# Tuning the maximum gap near the Fermi level of AlP (zinc blende) by share of P replaced by Br

Problem: find the share of P replaced by Br at which the maximum gap near the Fermi level of AlP (zinc blende) reaches 1.45 eV within 0.05 eV. The maximum gap near the Fermi level is calculated with r2SCAN in the unnamed code. Runs can be performed at 0, 3.7, 6.25 and 12.5 %, and at no other setting.

The first run, at 12.5 %, gives 0.98 eV. An extreme setting was used first and gave a value below the target. The search is thus confined to the settings on the opposite side, of which 3.7 % is taken next. It yields 1.91 eV. A straight line through the two most recent runs puts the target at roughly 8.1 %. The next run uses 6.25 %, the closest possible setting, and yields 1.42 eV. The tolerance is met, and no further runs are needed. The search took three runs.